We want to know at which biaxial strain in the (010) plane the strain normal to the plane of SiGe (Cm) reaches -0.47 %, within 0.10 %. We answer this with MACE-MPA-0 calculations in MACE. Runs are available at -1.6, -0.8, +0.8 and +1.6 % and at no other settings.

The search opens with a run at -1.6 %, which gives 1.04 %.

The value obtained so far is too high. Since a crystal that is stretched in a plane usually gets thinner across it, the next run uses +0.8 %, which gives -0.47 %. This is within the tolerance, so the search is complete.